Objective: a lattice parameter a of 7.422 Å ± 0.010 Å for GaIn2P3 (Imm2), reached by adjusting the share of P replaced by As. Method: MACE-MPA-0, run in MACE 0.3.16. Runs can only be made at the following settings: 0, 16.7, 50, 83.3 and 100 %.

The first run, at 0 %, gives 7.142 Å. With 16.7 %, the next run gives 7.197 Å. This follows from the first run, which used the outermost setting and returned a value that was too low, so only one side of the range was left to search.

Fitting a straight line to the last two results puts the target near 85 %. A run at 83.3 %, the nearest available setting, yields 7.360 Å. Not far enough yet. At 100 %, further along, the value is 7.425 Å. The search ends here, since the result is close enough to the target. Total: four runs.